**Matching a target lattice parameter a within crystals of space group P-6m2 that contain germanium**

Task: among 9 crystals of space group P-6m2 that contain germanium, find one with a lattice parameter a of 3.98 Å, within 0.07 Å. I compute one candidate at a time, using vdW-DF-cx in SIESTA 5.4.2. The mean atomic mass is known in advance for all candidates:

```
candidate    mean atomic mass (u)
Si2GeC                       35.2
NbCo6Si2Ge4                  61.0
HfCo6Si2Ge4                  67.6
ZrTiGe2                      71.1
SiGe                         50.4
GeSiC2                       31.2
ZnGeN2                       41.5
ZrCo6Si2Ge4                  60.9
TiCo6Si2Ge4                  57.6
```

For crystals of space group P-6m2 that contain germanium, I know from earlier results that the lattice parameter a is mostly larger when the mean atomic mass is higher. I pick candidates accordingly.

I start with ZrCo6Si2Ge4. Its lattice parameter a comes out at 4.98 Å. That is above the target. Next is ZnGeN2, with a lower mean atomic mass of 41.5 u. Result: 3.28 Å. The last two results, joined by a straight line, point to a mean atomic mass of about 49.5 u. I pick SiGe, at 50.4 u, and get 3.94 Å. That matches 3.98 Å, so the search ends here.